Calculations with LDA in CP2K, carried out for one candidate at a time, are used to find which of 15 crystals of space group C2/m that contain oxygen has a density of 9.3 g/cm³ within 0.2 g/cm³. The following table gives the known mean atomic mass of every candidate.

| candidate | mean atomic mass (u) |
|---|---|
| Bi4AsIO4 | 110.17 |
| LaCO | 55.64 |
| ScInCu2O4 | 43.86 |
| ScIn3Cu4O8 | 48.22 |
| Ga4GeO8 | 36.89 |
| Y2ScAg3O6 | 53.53 |
| Ge3PbO8 | 46.09 |
| La2YCu3O6 | 54.45 |
| CdSnO3 | 55.82 |
| Al2O3 | 20.39 |
| Sc2Ti2O7 | 27.06 |
| ZnGe2O3 | 43.11 |
| AlIn3Cu4O8 | 47.10 |
| In4GeO8 | 50.76 |
| Bi4PIO4 | 105.78 |

For crystals of space group C2/m that contain oxygen, previous results show a higher density in most cases where the mean atomic mass is higher. This relation directs the search.

Calculated first, Ga4GeO8 has a density of 5.7 g/cm³. The value lies below the target. The search therefore moves to Bi4PIO4, with a higher mean atomic mass of 105.78 u, and obtains 9.2 g/cm³. With its result inside the tolerance, this crystal is the one sought, and no further candidates are examined.